### Crystals of four elements with a specified Young's modulus

Target: Young's modulus = 45.48 GPa ± 7.00 GPa. Candidates: 10 crystals of four elements. Method: MACE-MPA-0+D3(BJ) in MACE 0.3.16, one candidate per run. The volume per atom of each candidate is known from earlier calculations and is listed below.

| candidate | structure | volume per atom (Å³) |
|---|---|---|
| Mo4Te6SeS | Pm | 23.2 |
| Zn2Cd4SeS5 | P3m1 | 23.8 |
| GaTlTeSe | R3m | 29.9 |
| LuAl2GaO6 | Cm | 11.2 |
| YSc3B4O12 | R32 | 10.9 |
| YSc2Al2N5 | R3m | 10.6 |
| Al2SiGeO7 | Cm | 10.6 |
| YGaCO | P6_3mc | 13.4 |
| Ca2ScNbO6 | Pmm2 | 13.5 |
| HfTiAs2Br2 | Pm | 24.7 |

In earlier results for crystals of four elements, the Young's modulus mostly falls as the volume per atom rises: a larger volume per atom goes with a lower Young's modulus. The candidates are chosen accordingly. Starting with YSc2Al2N5, the calculated Young's modulus is 331.27 GPa. Too high. Next: GaTlTeSe, with a larger volume per atom (29.9 Å³). Result: 37.78 GPa. Since the value lies below the target, HfTiAs2Br2 is chosen for its smaller volume per atom of 24.7 Å³. It yields 45.87 GPa. This crystal is the one sought, and the search ends after three runs.